For GaCuTeO (P3m1), we search for the pressure that gives a mean nearest-neighbour distance of 2.1764 Å, within 0.0020 Å. Each run uses PBE+U in GPAW. The workflow accepts only 0, 1.5, 3 and 4.5 GPa as settings, so the answer has to come from this list.

The first run, at 0 GPa, gives 2.2094 Å.
With the value too high, we turn to 1.5 GPa, because pressure usually brings the atoms closer together. This run gives 2.1974 Å.
From the last two runs, a linear estimate gives about 4.1 GPa. The nearest setting we can use is 4.5 GPa, and it gives 2.1764 Å.
This meets the target of 2.1764 Å within the tolerance, which ends the search after three runs.